Using r2SCAN in GPAW, we determined the pressure required for the lattice parameter a of ScN (rock salt) to equal 4.462 Å within 0.006 Å. Runs are available at 0, 5, 10, 15 and 20 GPa and at no other settings.

The first run was performed at 0 GPa and gave 4.499 Å. The next setting, 10 GPa, was selected on physical grounds: the value so far was too high, and pressure usually shortens the lattice parameters. This run gave 4.435 Å.

A linear estimate based on the last two runs places the target near 5.8 GPa. We therefore calculated at 5 GPa, the closest available setting, and obtained 4.465 Å. The result is within the tolerance, and no further runs were needed. In total the search took three runs.